### Biaxial strain in its plane needed for a target band gap of Ga2SeS (single layer)

Task: set the biaxial strain in its plane so that the band gap of Ga2SeS (single layer) is 2.1 eV, within 0.1 eV. Method: HSE06@PBE. Program: GPAW 26.7.0. The structures used here come from a relaxation with PBEsol. That step came first. The choice of setting is limited to 0, +1.5, +3 and +4.5 %.

Run 1 is at +3 %. It gives 2.5 eV. Too high. With one run, the way to go is unclear. The second run, at +4.5 %, gives 2.2 eV. The target 2.1 eV is met within the tolerance. The search ends here.